Goal: a lattice parameter a of 3.7555 Å for LaYAl2O6 (P4/mmm), within 0.0020 Å, by tuning the pressure. Calculations: PBE in GPAW 26.7.0. Runs are possible at 0, 2.5, 5 and 7.5 GPa and at no other setting.

Starting at 5 GPa, I get 3.7400 Å. So far the result is too low. I know that pressure usually shortens the lattice parameters, so the next setting to try was 0 GPa. It gave 3.7700 Å. By a straight line through the last two results, the target lies at about 2.4 GPa. I ran the nearest setting, 2.5 GPa, and got 3.7546 Å. This is within tolerance, so the search ends after three runs.